Matching a set Young's modulus within a group of crystals that contain aluminium

Which of 13 crystals that contain aluminium has a Young's modulus of 171.07 GPa, within 10.00 GPa? We calculate the Young's modulus for one candidate at a time. Each run uses PBE in VASP 6.6.1. We start from known values. The table shows the formation energy of each candidate, taken from earlier calculations.

```json
[
  {"candidate": "AlInBiAs (Pmm2)", "formation energy (eV/atom)": -0.10},
  {"candidate": "TiAlIr (P3m1)", "formation energy (eV/atom)": -0.43},
  {"candidate": "GaAlSb2 (P-4m2)", "formation energy (eV/atom)": -0.16},
  {"candidate": "AlGa2N3 (P-3m1)", "formation energy (eV/atom)": -0.38},
  {"candidate": "Al5GaAsP5 (Pmm2)", "formation energy (eV/atom)": -0.57},
  {"candidate": "Al3In3SbAs3P2 (P31m)", "formation energy (eV/atom)": -0.31},
  {"candidate": "ScAl2GaN4 (P4mm)", "formation energy (eV/atom)": -1.01},
  {"candidate": "Na2AlInSi4O12 (C2)", "formation energy (eV/atom)": -2.56},
  {"candidate": "LaScAlBiO6 (R3)", "formation energy (eV/atom)": -2.67},
  {"candidate": "AlGa2Sb2As (Imm2)", "formation energy (eV/atom)": -0.22},
  {"candidate": "AlNi2Mo (Heusler)", "formation energy (eV/atom)": -0.20},
  {"candidate": "TiAl2PbO6 (P4/mmm)", "formation energy (eV/atom)": -2.19},
  {"candidate": "Al3CuPt (P3m1)", "formation energy (eV/atom)": -0.60}
]
```

Earlier data on crystals that contain aluminium help here. In these, the Young's modulus is mostly lower where the formation energy is higher. This tells us which candidate to try. First comes TiAl2PbO6. The calculated Young's modulus is 270.35 GPa. The last result is too high. We therefore try ScAl2GaN4, whose formation energy of −1.01 eV/atom is higher. This gives 379.69 GPa. Against the rule of thumb, ScAl2GaN4 moved the result away from the target. So the formation energy does not explain everything. The search continues. We are above the target. Next is AlInBiAs, with a higher formation energy of −0.10 eV/atom. Its result is 56.51 GPa. A straight line through the last two results puts the target at a formation energy of about −0.42 eV/atom. Of the remaining candidates, TiAlIr comes nearest, with −0.43 eV/atom. It gives 144.86 GPa. By a straight line through the last two results, we need a formation energy of about −0.53 eV/atom. Al5GaAsP5 has −0.57 eV/atom, the nearest value left. Its result is 116.79 GPa. Here the rule of thumb does not hold. The result for Al5GaAsP5 went the wrong way. The formation energy is not the only thing that counts. We try further candidates. We are below the target. Next is Al3CuPt, with a lower formation energy of −0.60 eV/atom. Its result is 177.74 GPa. The tolerance is met. We have found the crystal we were looking for.